Screening of crystals that contain gallium for a target band gap

This section searches 12 crystals that contain gallium for a band gap of 0.5 eV within 0.1 eV, calculating one candidate at a time with r2SCAN in GPAW. The geometries on which these values rest were obtained by relaxation with PBE.

The following table lists the candidates together with the mean atomic mass of each, already known.

<table>
<tr><th>candidate</th><th>mean atomic mass (u)</th></tr>
<tr><td>GaInAsP (Pmm2)</td><td>72.6</td></tr>
<tr><td>YGa2N3 (P-3m1)</td><td>45.1</td></tr>
<tr><td>AlGaIn2O6 (P-6m2)</td><td>42.2</td></tr>
<tr><td>Al2GaInSb4 (Pm)</td><td>90.7</td></tr>
<tr><td>MnGaPtRu (F-43m)</td><td>105.2</td></tr>
<tr><td>YMgGaO4 (I4mm)</td><td>35.3</td></tr>
<tr><td>GaInBi2O6 (P-6m2)</td><td>69.8</td></tr>
<tr><td>YAlGa2N4 (P-42m)</td><td>38.9</td></tr>
<tr><td>GaCu (P3m1)</td><td>66.6</td></tr>
<tr><td>GaInSbAs (P3m1)</td><td>95.3</td></tr>
<tr><td>AlGa2As2P (I-4m2)</td><td>57.9</td></tr>
<tr><td>AlGa4P5 (Cm)</td><td>46.1</td></tr>
</table>

In earlier results for crystals that contain gallium, the mean atomic mass and the band gap mostly move in opposite directions, a higher mean atomic mass corresponding to a smaller band gap. This trend directs the search.

The first calculation, for AlGaIn2O6, yields a band gap of 2.2 eV.

Too high a result calls for a higher mean atomic mass. The candidate GaInAsP, at 72.6 u, gives 0.5 eV.

The crystal thus meets the target of 0.5 eV, and no further candidate is examined.